Which of 13 crystals of space group Pm that contain oxygen has a band gap of 1.174 eV, within 0.100 eV? We calculate the band gap for one candidate at a time, with r2SCAN+rVV10 in VASP. All structures had first been relaxed with a separate method, r2SCAN. Here are the candidates with their known mean atomic mass:

| candidate | mean atomic mass (u) |
|---|---|
| MgCdGe2O4 | 43.25 |
| HfTi2WO8 | 48.84 |
| Hf2WMoO10 | 56.91 |
| MgZnO2 | 30.42 |
| MgZn3O4 | 35.56 |
| Ba2SrTi3O9 | 43.32 |
| HfSiGe2O8 | 39.99 |
| HfTiNbWO8 | 52.59 |
| Hf2NbWO8 | 63.48 |
| TaNbO5 | 50.55 |
| TiWO5 | 44.53 |
| SiGe2SnO8 | 35.00 |
| TaVO5 | 44.56 |

Earlier results show a rule for crystals of space group Pm that contain oxygen: if the mean atomic mass is higher, the band gap is mostly smaller. The choice follows this rule.

1. The calculation for MgCdGe2O4, the first candidate, gives 1.361 eV.
2. Since the value is too high, the next candidate has a higher mean atomic mass: TaVO5 with 44.56 u, giving 1.169 eV.

So this is the crystal we wanted, found after two runs.